At what share of As replaced by Sb does Al4As3P (Cm) reach a lattice parameter b of 4.19 Å, to within 0.01 Å? To find out, we run PBE calculations in VASP 6.6.1 at several settings. You can choose from 0, 33.3, 66.7 and 100 %. Other settings cannot be run.

The first run, at 33.3 %, gives 4.10 Å. That is too low, and one run does not tell us which way to go, so we try 0 % next. It gives 4.01 Å.

A linear estimate from the last two runs suggests 67 %. The nearest setting on offer is 66.7 %, and it gives 4.19 Å. That is close enough to 4.19 Å, and the search ends after three runs.